Candidates for a given band gap among crystals of space group Fm-3m

The question addressed is which of 12 crystals of space group Fm-3m has a band gap of 1.272 eV, within 0.300 eV. The band gap is calculated one candidate at a time with LDA in VASP. The structures used here had been relaxed beforehand with r2SCAN.

The following table gives the mean atomic mass, already known, for each candidate.

| candidate | mean atomic mass (u) |
|---|---|
| K2NaAlF6 | 24 |
| ZrRuPb2O6 | 70 |
| Sr2SiGeO6 | 37 |
| Cs2NaAlF6 | 43 |
| K2SeBr6 | 71 |
| Cs2ZrCl6 | 63 |
| Ba2SiGeO6 | 47 |
| Ba2ZrTiO6 | 51 |
| Rb2NaAlF6 | 33 |
| Sr2HfSiO6 | 48 |
| Ca2SiGeO6 | 28 |
| Na2TaBr6 | 78 |

Earlier results for crystals of space group Fm-3m show that those with a higher mean atomic mass mostly have a smaller band gap. This trend is used to guide the choice of candidates.

A first calculation was made for Ba2ZrTiO6, giving 2.272 eV. The last result lies above the target, which points to a crystal with a higher mean atomic mass. Cs2ZrCl6, at 63 u, produces 3.526 eV. With Cs2ZrCl6, the result moved in the wrong direction, contrary to the rule of thumb. The mean atomic mass alone is evidently not decisive, and the search was carried on. Since the result was too high, K2SeBr6 was chosen next for its higher mean atomic mass of 71 u. A value of 1.463 eV was obtained. This crystal is therefore taken to be the one sought, and the search is concluded after three runs.